## Tuning the Fermi velocity of Zr2CN (P4/mmm) by strain along [100] under uniaxial stress

The question is at which strain along [100] under uniaxial stress the Fermi velocity of Zr2CN (P4/mmm) comes to 7.97 ×10⁵ m/s to within 0.01 ×10⁵ m/s. It is answered by calculations with vdW-DF-cx in SIESTA 5.4.2. Calculations can be carried out at the following settings only: 0, +0.75, +1.5 and +2.25 %.

At 0 % the first result is 8.05 ×10⁵ m/s.

The first run used an end setting of the range and its result was too high, so only settings on one side remain. The next is +0.75 %, which gives 7.97 ×10⁵ m/s.

At +0.75 %, with 7.97 ×10⁵ m/s, the target is met. The search took two runs.